## Workflow record: volume per atom of Ca3SnO (Pm-3m) controlled by share of Sn replaced by Si

For Ca3SnO (Pm-3m), the share of Sn replaced by Si was sought at which the volume per atom equalled 21.919 Å³ to within 0.080 Å³. The runs used r2SCAN in VASP. The workflow allowed runs at 0, 25, 50, 75 and 100 % and at no other settings.

A first calculation was made at 25 %. The result was 22.083 Å³. Being too high, the first result alone did not indicate which way to move. A second run at 50 % gave 21.673 Å³. The target of 21.919 Å³ fell between the results of 25 % and 50 %, two neighbouring settings, and neither result was within the tolerance. The search therefore ended without a match. Of the two, 25 % came closest, with 22.083 Å³. Interpolating linearly between the two results gave an estimate of about 35 % for the target.